## Selecting one of the sheets that contain lead by its minimum direct gap

Among 8 sheets that contain lead, I looked for one with a minimum direct gap of 2.90 eV within 0.09 eV, calculating the minimum direct gap with r2SCAN+D3(BJ) in VASP for one candidate at a time. From earlier calculations, I compiled the mean nearest-neighbour distance of all candidates, as listed below.

| candidate | form | mean nearest-neighbour distance (Å) |
|---|---|---|
| HgPbSe2 | 2 layers | 2.704 |
| SnPbI6 | single layer | 2.933 |
| PbO | 2 layers | 2.228 |
| PbF4 | 2 layers | 2.043 |
| HgPbTe2 | single layer | 2.889 |
| ZrPbBr6 | 2 layers | 2.685 |
| PbI2 | parallel, I over Pb | 3.244 |
| CdPbTe2 | 2 layers | 2.881 |

I chose candidates using a trend seen in earlier results for sheets that contain lead: those with a larger mean nearest-neighbour distance mostly have a smaller minimum direct gap. My first calculation was for PbF4, giving 3.07 eV. This is too high, so I turned to a crystal with a larger mean nearest-neighbour distance: PbO, whose mean nearest-neighbour distance is 2.228 Å. It gave 3.11 eV. The result for PbO moved away from the target, contrary to the rule of thumb, so the mean nearest-neighbour distance is evidently not all that matters. I continued the search nonetheless. With the result too high, I selected ZrPbBr6, which has a larger mean nearest-neighbour distance of 2.685 Å. It yielded 3.01 eV. A straight line through the last two results puts the target at a mean nearest-neighbour distance of about 3.188 Å. Of the remaining candidates, PbI2 comes closest, at 3.244 Å, and it gave 2.92 eV. With this result inside the tolerance, I identified this crystal as the one sought.